### Finding the shear strain between [010] and [100] that gives SrIn2S4 (Cccm) its target band gap

For SrIn2S4 (Cccm), we are looking for the shear strain between [010] and [100] that gives a band gap of 2.10 eV within 0.01 eV. Each run is a PBE calculation in Quantum ESPRESSO. Only 0, +1.5, +3 and +4.5 % are open to us as settings for the runs.

The first run, at 0 %, gives 2.15 eV. A value that is too high from the very end of the range narrows things down to one side. Our next run therefore used +1.5 %, and it returned 2.13 eV. Since the last step was in the right direction but too short, we pushed on to +3 %, which gives 2.10 eV. This meets the target of 2.10 eV within the tolerance, and the search is finished.

The table below lists every run described above, in the order in which it was done.

| strain (%) | band gap (eV) |
|---|---|
| 0 | 2.15 |
| 1.5 | 2.13 |
| 3 | 2.10 |